This search runs through 10 crystals that contain tellurium one at a time, calculating the band gap with evGW0@PBEsol in VASP, until one gives 3.259 eV within 0.100 eV. Before these calculations, all structures had been relaxed with r2SCAN.

The mean atomic mass of every candidate is already known and is listed below.

| candidate | mean atomic mass (u) |
|---|---|
| Pb3Te2Se (P-3m1) | 159 |
| Ge3Te2Se (P-3m1) | 92 |
| Al2TeS2 (I4_1md) | 49 |
| ZnTe (wurtzite) | 96 |
| Ga2TeS2 (I4_1md) | 66 |
| ZnTe (zinc blende) | 96 |
| AlGa3Te2S4 (Cm) | 62 |
| Al3GaTe2S4 (Cm) | 53 |
| ZnTe (P6_422) | 96 |
| AlGaTeS2 (Cc) | 58 |

Among crystals that contain tellurium, a higher mean atomic mass has mostly gone with a smaller band gap in earlier results. The search uses this as a guide.

The first candidate is Ge3Te2Se. Its band gap comes out as 0.294 eV.

Since the value is below the target, the search moves to a lower mean atomic mass. Al2TeS2, at 49 u, yields 4.119 eV.

By a linear estimate, the target corresponds to a mean atomic mass of about 59 u. Among the remaining crystals, AlGaTeS2 at 58 u is closest. It gives 3.480 eV.

Fitting a straight line to the last two points places the target near a mean atomic mass of 61 u. AlGa3Te2S4, with 62 u, is nearest among those left and yields 3.457 eV.

The result exceeds the target. Next comes Ga2TeS2, whose mean atomic mass is higher at 66 u. Result: 3.453 eV.

After five runs, the search stops without a result. The target was 3.259 eV. The results and the search rule place the mean atomic mass of the wanted crystal between 66 u and 92 u, and none of the remaining candidates has a mean atomic mass in this interval. The nearest value came from Ga2TeS2, at 3.453 eV.